This search goes through 11 crystals that contain sulfur to find one whose effective hole mass is 0.60 mₑ, within 0.02 mₑ. Candidates are run one at a time with PBEsol in VASP.

The table below lists the band gap of every candidate, as known from earlier calculations.

| candidate | structure | band gap (eV) |
|---|---|---|
| Lu4S5O | C2 | 2.19 |
| LiAlS2 | P6_3/mmc | 1.85 |
| MgZn4Se2S3 | R3m | 1.62 |
| Li2Nb2S3O3 | R3 | 0.65 |
| MgCd3Te2SeS | Pmm2 | 0.74 |
| Li3TaS4 | P-43m | 3.17 |
| SiSnSe2S2 | C2 | 1.60 |
| Li2AlBS4 | I-4 | 2.88 |
| ZnHgS2 | R3m | 0.35 |
| Cu2HgSiS4 | I-42m | 0.50 |
| AgBi2S3Br | P2_1/m | 0.60 |

Earlier results for crystals that contain sulfur show that those with a larger band gap mostly have a larger effective hole mass. This guides which candidate to try next.

First up is ZnHgS2, with a result of 0.15 mₑ. The target lies above this result, so the search continues with SiSnSe2S2, which has a larger band gap of 1.60 eV. It yields 0.63 mₑ. The result is above the target. We move to a crystal with a smaller band gap, MgCd3Te2SeS at 0.74 eV, and obtain 0.52 mₑ. At this point the search has run out of useful candidates. Based on what we have computed and on the rule we followed, the wanted crystal should have its band gap somewhere between 0.74 eV and 1.60 eV. None of the remaining candidates does. The closest we came was SiSnSe2S2, with 0.63 mₑ.